## Screening crystals that contain arsenic by minimum direct gap

Target: a minimum direct gap of 0.292 eV, within 0.070 eV, among 11 crystals that contain arsenic. Candidates were calculated one by one with revTPSS in VASP 6.6.1. The geometries used here come from an earlier relaxation with PBEsol.

Each candidate's mean atomic mass, already known, is given below.

<table>
<tr><th>candidate</th><th>structure</th><th>mean atomic mass (u)</th></tr>
<tr><td>AlAs</td><td>wurtzite</td><td>51</td></tr>
<tr><td>Al3InAs2P2</td><td>R3m</td><td>51</td></tr>
<tr><td>In2AsP</td><td>P-4m2</td><td>84</td></tr>
<tr><td>Al5Sb2As2P</td><td>R3m</td><td>56</td></tr>
<tr><td>Al2AsP</td><td>P-4m2</td><td>40</td></tr>
<tr><td>KMgAs</td><td>P6_3mc</td><td>46</td></tr>
<tr><td>Al2AsN</td><td>Cm</td><td>36</td></tr>
<tr><td>TaNbAs2O8</td><td>Pm</td><td>46</td></tr>
<tr><td>Al2InAsP2</td><td>P3m1</td><td>51</td></tr>
<tr><td>Ga2InAsP2</td><td>Imm2</td><td>65</td></tr>
<tr><td>Ga3SbAs2</td><td>Imm2</td><td>80</td></tr>
</table>

Going by earlier results for crystals that contain arsenic, candidates with a higher mean atomic mass should mostly have a smaller minimum direct gap, so the choice is made on that basis.

First up is Al2InAsP2: its minimum direct gap comes out at 1.330 eV.

That is too high, so next is a crystal with a higher mean atomic mass: Ga3SbAs2, at 80 u. It gives 0.271 eV.

That identifies the crystal sought, and no further candidates are needed.